I want the share of Zn replaced by Pb at which ZnTe (zinc blende) has a mean nearest-neighbour distance of 2.7055 Å, to within 0.0200 Å. The runs are TM calculations in VASP. I can only run the calculations at 0, 25, 50, 75 and 100 %.

I start at 0 %, which gives 2.6229 Å. With the first run at an end of the range and its value too low, only settings on one side remain. I tried 25 % and got 2.7183 Å. This is close enough to 2.7055 Å, and the search ends. For exactly 2.7055 Å, interpolation between the runs gives a setting of about 21.6 %.